# Finding the share of Cd replaced by Zn that gives Cd4TeSeS2 (Pm) a chosen volume per atom

Sought: the share of Cd replaced by Zn at which Cd4TeSeS2 (Pm) has a volume per atom of 27.065 Å³, within 0.500 Å³. Calculations with r2SCAN in VASP 6.6.1. Of all settings, only 0, 37.5, 50, 75 and 100 % can be used for runs.

Run 1 at 50 %: 25.382 Å³. Too low. One run does not show which way to go, so a second run at 75 %: 23.922 Å³. A straight line through the last two runs reaches the target at about 21 %. The nearest available setting, 37.5 %, gives 26.163 Å³. Moving further the same way, to 0 %, gives 28.600 Å³. Between 0 % and 37.5 % the result passes 27.065 Å³, but neither setting is close enough. Best available: 37.5 %, 26.163 Å³. Estimated crossing by linear interpolation: about 24 %.